For Pd (fcc), we vary the pressure and calculate the density of states near the Fermi level with r2SCAN in VASP 6.6.1 until it meets 2.016 states/eV per atom, within 0.004 states/eV per atom. The available runs cover 0, 2.5, 5 and 7.5 GPa and no other settings.

At 2.5 GPa, the first calculation yields 2.043 states/eV per atom. Too high, and with only one run the right direction is unclear, so we probe 7.5 GPa, which returns 1.990 states/eV per atom. From a linear estimate on the last two points, the target lies at about 5.0 GPa. The run at the nearest setting, 5 GPa, gives 2.016 states/eV per atom. With the result inside the tolerance around the target of 2.016 states/eV per atom, the search finishes after three runs.

The table below gives each run in turn, in the order in which it was made.

| pressure (GPa) | DOS within 0.2 eV of the Fermi level (states/eV per atom) |
|---|---|
| 2.5 | 2.043 |
| 7.5 | 1.990 |
| 5 | 2.016 |